Among 11 crystals of three elements, the aim is to find one whose longitudinal speed of sound equals 6.262 km/s to within 0.200 km/s. Candidates are calculated one after another with PBEsol in Quantum ESPRESSO.

The table below lists each candidate together with its mean atomic mass, which is known beforehand.

```json
[
  {"candidate": "Ti2VB6", "structure": "R-3m", "mean atomic mass (u)": 23.50},
  {"candidate": "Nb2Cd2O7", "structure": "Fd-3m", "mean atomic mass (u)": 47.51},
  {"candidate": "Mg3ZnO4", "structure": "R-3m", "mean atomic mass (u)": 25.29},
  {"candidate": "ScAl3N4", "structure": "Cm", "mean atomic mass (u)": 22.74},
  {"candidate": "TaRuBi", "structure": "half-Heusler", "mean atomic mass (u)": 163.67},
  {"candidate": "KYO2", "structure": "R-3m", "mean atomic mass (u)": 40.00},
  {"candidate": "HfNbB4", "structure": "Pmmm", "mean atomic mass (u)": 52.44},
  {"candidate": "GaAlAs2", "structure": "P-4m2", "mean atomic mass (u)": 61.64},
  {"candidate": "Na4Cl3F", "structure": "Pm-3m", "mean atomic mass (u)": 27.16},
  {"candidate": "Sr4SO3", "structure": "Pm-3m", "mean atomic mass (u)": 53.82},
  {"candidate": "Nb2PbO6", "structure": "P-31m", "mean atomic mass (u)": 54.33}
]
```

For crystals of three elements, earlier results indicate that the mean atomic mass and the longitudinal speed of sound mostly move in opposite directions: a higher mean atomic mass tends to accompany a smaller value of longitudinal speed of sound. The choice of candidates follows this.

For TaRuBi, the first candidate, the calculation gives 4.319 km/s.

To raise the value, the next candidate is GaAlAs2, with a lower mean atomic mass of 61.64 u. Its result is 5.288 km/s.

Too low a value calls for a lower mean atomic mass, so KYO2 (40.00 u) follows. It gives 6.173 km/s.

This crystal matches the target 6.262 km/s, so the search stops here after three runs.